Using PBE in ABINIT, we calculate the density of states near the Fermi level of 9 crystals of space group Pm-3m that contain nitrogen one by one until one reaches 0.255 states/eV per atom within 0.030 states/eV per atom. For every candidate, we know the mean atomic mass in advance, as the table shows.

```
candidate  mean atomic mass (u)
TiAl3N4                   23.11
Sc3HfN4                   46.17
CdCo3N                    60.64
CdIr3N                   140.62
Sc3InN                    52.74
ZnIr3N                   131.21
HgIr3N                   158.25
Mg3CdN                    39.87
TiIn3N4                   56.04
```

Earlier results for crystals of space group Pm-3m that contain nitrogen show that those with a higher mean atomic mass mostly have a higher density of states near the Fermi level. This guides the choice of candidates.

CdCo3N comes first and gives 0.925 states/eV per atom. The result exceeds the target. We therefore pick TiAl3N4, whose mean atomic mass is lower at 23.11 u, and obtain 0.177 states/eV per atom. A linear estimate from the last two results suggests a mean atomic mass of about 27.02 u. Among those left, Mg3CdN is nearest, at 39.87 u. Its result is 0.330 states/eV per atom. The search rule, applied to the results so far, puts the mean atomic mass of the wanted crystal between 23.11 u and 39.87 u. No remaining candidate has a mean atomic mass in that window, so the screening stops here. The nearest value comes from Mg3CdN, with 0.330 states/eV per atom.